Aim of this experiment: find the strain along [11-20] under uniaxial stress that brings the density of AlGaIn2O6 (R3) to 6.432 g/cm³ (tolerance 0.007 g/cm³). Method: MACE-MPA-0+D3(BJ), as implemented in MACE. For this question, only the settings -3, -1.5, 0, +1.5 and +3 % are open to us in the runs.

We start at 0 % and obtain 6.507 g/cm³. Known from physics: stretching a crystal usually lowers its density. With the current value too high, the search moves to +1.5 % and obtains 6.471 g/cm³. Drawing a straight line through the last two results, we expect the target near +3.1 %. The closest setting we can use is +3 %. It gives 6.433 g/cm³. That is close enough to the target, and no further run is needed.